A search over biaxial strain in the (001) plane for a target mean nearest-neighbour distance in CoOsSb4 (P2/m)

The question is at which biaxial strain in the (001) plane the mean nearest-neighbour distance of CoOsSb4 (P2/m) reaches 2.5190 Å, within 0.0010 Å. We answer it with LDA calculations in VASP 6.6.1. In this protocol, the allowed settings are fixed to -1, 0, +1 and +2 %. Intermediate settings cannot be run.

At 0 %, the first calculation gives 2.5234 Å. Known from physics: stretching a crystal usually moves its atoms apart. With the current value too high, the search moves to −1 % and obtains 2.5161 Å. The target of 2.5190 Å is enclosed by the results for −1 % and 0 %, two neighbouring settings, but the tolerance is met by neither. The nearer result belongs to −1 % and is 2.5161 Å. If one joins the two results by a straight line, it crosses the target at about −0.6 %.